# The density of states near the Fermi level across films with (010) faces that contain nickel: a search for a set value

The task is to find which of 10 films with (010) faces that contain nickel has a density of states near the Fermi level of 0.982 states/eV per atom, within 0.030 states/eV per atom. The density of states near the Fermi level is calculated for one candidate at a time with PBE in the unnamed plane-wave code. For each candidate, the mean nearest-neighbour distance from earlier calculations is given in the following table.

\begin{tabular}{lrrr}
\hline
candidate & crystal structure & film & mean nearest-neighbour distance (Å) \\
\hline
Ni3PdSi4(010) & P2\_1/m & 6.8 Å & 2.267 \\
NiPdSiGe(010) & P2\_1/m & 6.9 Å & 2.315 \\
NiPtSiGe(010) & P2\_1/m & 7.2 Å & 2.330 \\
TaNi4Si2Ge(010) & – & 12 Å, Ta at the surface & 2.337 \\
Co5NiRu(010) & Cm & 6.3 Å & 2.405 \\
Fe3CoNiPt(010) & Amm2 & 5.6 Å & 2.502 \\
Fe2CoNi(010) & Cm & 7.5 Å & 2.403 \\
Ni2Pt2SiGe3(010) & – & 11 Å, Si at the surface & 2.414 \\
Fe3Ni2(010) & Fmmm & 7.6 Å & 2.431 \\
Fe3CoNiPd(010) & Amm2 & 7.4 Å & 2.482 \\
\hline
\end{tabular}

Among films with (010) faces that contain nickel, a larger mean nearest-neighbour distance has in earlier results mostly gone with a higher density of states near the Fermi level, and the choice is made accordingly.

The first candidate is Fe3CoNiPd(010), with a calculated density of states near the Fermi level of 1.064 states/eV per atom.

As the result lies above the target, Fe3Ni2(010) is chosen next for its smaller mean nearest-neighbour distance of 2.431 Å. It yields 1.014 states/eV per atom.

From the last two results, a linear estimate locates the target at a mean nearest-neighbour distance of about 2.398 Å. Fe2CoNi(010), at 2.403 Å, is the closest candidate left and gives 0.963 states/eV per atom.

With this result the target of 0.982 states/eV per atom is met within the tolerance, and the search among the crystals ends here.